The target was a Young's modulus of 221.77 GPa, within 3.00 GPa, among 10 crystals of space group P-3m1 that contain palladium. Each candidate was calculated separately with PET-OMat-S in UPET.

Before the search, the volume per atom of each candidate was known from earlier calculations. The values were these.

| candidate | volume per atom (Å³) |
|---|---|
| La2Zn3Ni2Pd2Ge3 | 17.9 |
| HfPdTe4 | 29.0 |
| AuPd5Sn6 | 21.2 |
| TiAl2Pd3 | 15.1 |
| TiPdTe4 | 27.0 |
| HgPd2Se3 | 22.0 |
| Co6Pd | 11.6 |
| ZrPdTe4 | 28.5 |
| CuPdSn2 | 20.0 |
| NiPdSn2 | 19.1 |

Earlier results for crystals of space group P-3m1 that contain palladium had shown that those with a larger volume per atom mostly had a lower Young's modulus. This guided the choice of candidates.

First, HfPdTe4 was calculated, giving 32.52 GPa. Since the value was below the target, the search moved to a smaller volume per atom with Co6Pd, at 11.6 Å³, which gave 221.24 GPa. After two runs, Co6Pd was found to meet the target of 221.77 GPa, with 221.24 GPa.